**Which of the crystals that contain gallium reaches a given minimum direct gap**

Among 14 crystals that contain gallium, the search looks for one with a minimum direct gap of 0.96 eV (within 0.10 eV). Each candidate is calculated separately with GLLB-SC in GPAW 26.7.0. The calculations use structures that had first been relaxed with PBEsol.

The table below lists the mean atomic mass of each candidate, which was known before the search began.

```
candidate	mean atomic mass (u)
Ga2HgS4 (I-4)	66.90
Al2Ga4SbAs4P (C2)	65.44
AlGaCu2Se4 (I-4)	67.46
GaIn4AsP4 (Cm)	72.78
GaInN2 (R-3m)	53.14
AlGa5As6 (P3m1)	68.76
Al5GaSb6 (P3m1)	77.93
Al2GaBN4 (P3m1)	23.82
Ga2AsP (P-4m2)	61.34
BaHfGa2O6 (I-42m)	55.13
Ga2InAsP2 (Imm2)	65.19
SrGa2As2 (P2_1/c)	75.38
Ga3AlAs4 (Pmm2)	66.98
YAl2Ga2InP6 (Cm)	48.58
```

Within crystals that contain gallium, previous results show an opposite trend between the two properties: as the mean atomic mass increases, the minimum direct gap mostly decreases. The next candidate is chosen with this in mind.

For the first candidate, AlGaCu2Se4, the calculation gives 1.68 eV. The last result is too high, so a crystal with a higher mean atomic mass is next: GaIn4AsP4, whose mean atomic mass is 72.78 u. It gives 1.16 eV. Drawing a straight line through the last two points gives a mean atomic mass of roughly 74.83 u for the target, and the nearest remaining candidate, SrGa2As2 (75.38 u), yields 2.14 eV. Against the rule of thumb, the result moved away from the target with SrGa2As2. The mean atomic mass does not account for everything, so the search goes on. To bring the result down, the search picks a crystal with a higher mean atomic mass: Al5GaSb6 (77.93 u). It gives 1.03 eV. With this result the search is complete. It took four runs in total.